## Finding the thickness of a film with (100) faces that gives ReGe2 (C2/m) a wanted mean nearest-neighbour distance

At what thickness of a film with (100) faces does ReGe2 (C2/m) have a mean nearest-neighbour distance of 2.519 Å, to within 0.001 Å? I find out with calculations in the unnamed plane-wave code, using PBEsol. Calculations can be done at 4, 8, 12 and 16 Å and at no other settings.

The run at 4 Å comes first and gives 2.496 Å. I began at an extreme setting, and the value came out too low. That leaves the settings on a single side, and of these I take 12 Å next. The result is 2.522 Å. With the target enclosed by the runs at 4 Å and 12 Å, I take 8 Å from the interval between them and obtain 2.519 Å. This is within the tolerance, so I stop here.